Which of 8 crystals of space group I-42d comes to a volume per atom of 13.518 Å³, within 0.800 Å³, was determined through successive PET-MAD-S 1.6 calculations in UPET 0.3.1, one candidate per run.

The table below gives the known mean atomic mass of every candidate.

| candidate | mean atomic mass (u) |
|---|---|
| SnPb3 | 185 |
| MgSiN2 | 20 |
| YCuTe2 | 102 |
| CdSiP2 | 51 |
| NaSbN2 | 43 |
| LiAlTe2 | 72 |
| CdSnSb2 | 119 |
| LiGaSe2 | 59 |

In earlier results for crystals of space group I-42d, the mean atomic mass and the volume per atom mostly rise together, and this relation guided which candidate came next.

A calculation for CdSiP2, the first candidate, yields 21.246 Å³.

This is too high, so a crystal with a lower mean atomic mass is taken next: MgSiN2, with a mean atomic mass of 20 u. It gives 10.568 Å³.

Drawing a straight line through the last two points suggests a mean atomic mass of roughly 29 u, and NaSbN2, at 43 u, is the closest candidate left. Its value is 15.565 Å³.

The search ended without a match. Taken together, the results and the rule that guided the search place the sought crystal at a mean atomic mass between 20 u and 43 u, yet none of the remaining candidates falls within that interval. The closest value obtained was that of NaSbN2, at 15.565 Å³.